Goal: find the pressure at which the lattice parameter b of Al2SiO5 (P-1) reaches 7.0684 Å, within 0.0030 Å. Calculations with r2SCAN in VASP. We can compute at 0, 1.5, 3 and 4.5 GPa, and at no setting in between.

At 3 GPa the result is 7.0856 Å. Current result: too high. Because pressure usually shortens the lattice parameters, 4.5 GPa is the setting to try next. The run gives 7.0680 Å. That meets the target of 7.0684 Å within tolerance. Search closed after two runs. Interpolated setting for exactly 7.0684 Å: about 4.47 GPa.